Finding the biaxial strain in the (001) plane that gives FeNi2Mo (Pmmm) a set volume per atom

Using MACE with MACE-MPA-0, we change the biaxial strain in the (001) plane for FeNi2Mo (Pmmm) until its volume per atom lies within 0.03 Å³ of 12.69 Å³. Runs can be done only at 0, +1, +2 and +3 %.

The first run, at 0 %, gives 12.30 Å³. The current result is too low. Because stretching a crystal usually gives it more volume, the step goes to +2 %. It gives 12.62 Å³. Right direction, too small a step. The next run is further on, at +3 %, and gives 12.79 Å³. Result: no suitable setting. The target 12.69 Å³ falls between the results of the adjacent settings +2 % and +3 %, both outside the tolerance. Best is +2 %, with 12.62 Å³, and a linear estimate gives about +2.4 %.